### Target lattice parameter b for WMo (Ama2): scan of share of Mo replaced by Ta

The lattice parameter b of WMo (Ama2) is to reach 7.077 Å within 0.009 Å. The share of Mo replaced by Ta needed is found by calculations with PBEsol in GPAW. Calculations can be run at 0, 25, 50, 75 and 100 % and at no other settings.

At 25 %: 7.126 Å. The value is too high, and the direction is not yet known. A second run at 50 % gives 7.166 Å.

That step moved away from the target. At 0 %, on the other side, the result is 7.079 Å. The search is complete after three runs, as this result lies within tolerance.